Here the thickness of a film with (10-10) faces is varied until the band gap of AlSb (wurtzite) comes to 2.055 eV, allowing 0.050 eV either way. Each run is an SCAN calculation in VASP. For the structures themselves, a relaxation with PBEsol was done first, and these calculations start from it. The set of settings is fixed at 3.8, 7.5, 11.3 and 15.1 Å, and runs outside that set are not possible.

I started at 11.3 Å, which gives 1.194 eV. Too low so far. To see which way the value moves, a second run at 7.5 Å is needed, and it gives 1.261 eV. The direction was right, but the step was too short. At 3.8 Å the result is 2.060 eV. That is within tolerance of the target, so the search stops here.